The goal was to identify which of 16 nitrogen-doped crystals has a substitution energy of −1.6 eV to within 0.3 eV. For this purpose, the substitution energy was calculated with SevenNet-l3i5 in SevenNet, one candidate after another.

The table below lists the change in volume per atom of each candidate, as known from earlier calculations.

| candidate | crystal structure | defect | change in volume (%) |
|---|---|---|---|
| Bi2SO2 | I4/mmm | N-doped, cell of 25 atoms | 1.63 |
| LiAsO3 | R-3 | N-doped, cell of 40 atoms | 0.32 |
| BaSrTi2O6 | Amm2 | N-doped, cell of 30 atoms | −0.16 |
| ZrTiPb2O6 | Pmm2 | N-doped, cell of 30 atoms | 0.66 |
| Ba2CuO3 | Immm | N-doped, cell of 30 atoms | 0.49 |
| Al2O3 | R-3c | N-doped, cell of 40 atoms | 0.65 |
| KLaTa2O6 | P4/mmm | N-doped, cell of 30 atoms | −0.01 |
| GeC | rock salt | N-doped, cell of 32 atoms | −0.22 |
| LiTiO2 | P4/mmm | N-doped, cell of 32 atoms | 0.23 |
| Ti2O | CdI2 type | N-doped, cell of 27 atoms | 0.60 |
| SrCaO2 | R-3m | N-doped, cell of 28 atoms | 1.07 |
| La3GaO | Pm-3m | N-doped, cell of 35 atoms | 0.54 |
| Mo2C | P-31m | N-doped, cell of 27 atoms | −0.07 |
| ZrC | P6_3/mmc | N-doped, cell of 32 atoms | −0.66 |
| HfO2 | Pbca | N-doped, cell of 48 atoms | 0.29 |
| Zr2AlC | P6_3/mmc | N-doped, cell of 32 atoms | −0.68 |

Among nitrogen-doped crystals, earlier results indicate that a larger change in volume per atom is mostly accompanied by a higher substitution energy. This relation was used to select the next candidate.

We began with N-doped HfO2, for which the calculation yields 4.8 eV. As the value lies above the target, the search continued with N-doped Zr2AlC, which has a smaller change in volume per atom of −0.68 % and gives −1.8 eV. Its value matches the target of −1.6 eV within the tolerance, so this is the crystal that was sought.